The task is to find the biaxial strain in the (001) plane at which the density of Ba2ZrSnO6 (P4/mmm) reaches 6.635 g/cm³, to within 0.007 g/cm³. Calculations with PBEsol in VASP are used to answer it. Calculations can only be run at the following settings: -0.5, 0, +0.5 and +1 %.

At 0 % the result is 6.683 g/cm³. With the current result too high, the search moves to +0.5 %, because stretching a crystal usually lowers its density. The new value is 6.635 g/cm³. The search is complete after two runs: +0.5 %, with a value of 6.635 g/cm³.